Which biaxial strain in the (0001) plane gives Ga2PN (P3m1) a mean nearest-neighbour distance of 2.0434 Å, within 0.0010 Å? Calculations with PET-OMAD-S in UPET 0.3.1 settle this. We pick the answer from -3.6, -2.4, -1.2 and 0 %, because those are the only settings we can run.

The first run, at 0 %, gives 2.0638 Å.

With the value too high, we turn to -1.2 %, because stretching a crystal usually moves its atoms apart. This run gives 2.0569 Å.

A straight line through the last two points meets the target at roughly -3.5 %. At -3.6 %, the nearest setting, we get 2.0431 Å.

The result falls within the tolerance, and we stop after three runs.